Which pressure gives TaVSe5 (I4mm) a density of 6.151 g/cm³, to within 0.100 g/cm³? MACE-MPA-0 runs in MACE 0.3.16 settle this. Runs are possible only at the following settings: 0, 1.5, 3 and 6 GPa.

A first run at 0 GPa yields 3.974 g/cm³. So far the value is too low, and pressure raises the density. Hence the next run uses 1.5 GPa. Result: 4.130 g/cm³. Right direction, too short a step. Going further, to 6 GPa, gives 6.192 g/cm³. This meets the target: 6 GPa gives 6.192 g/cm³, after three runs.